Calculations with PBE in GPAW 26.7.0 are used to find out at which biaxial strain in the (001) plane the Fermi velocity of FeNiN (P4/mmm) equals 2.63 ×10⁵ m/s, within 0.01 ×10⁵ m/s. Only the following settings are available for runs: 0, +0.5, +1 and +1.5 %.

A first calculation at +1.5 % yields 2.57 ×10⁵ m/s. An initial calculation at the limit of the range gave a value below the target. Only settings in one direction are therefore left, and +1 % follows with 2.60 ×10⁵ m/s. If the value changes linearly, the target lies at about +0.50 %. So we take +0.5 %, the nearest setting, and find 2.63 ×10⁵ m/s. That is within the tolerance, and the search is complete.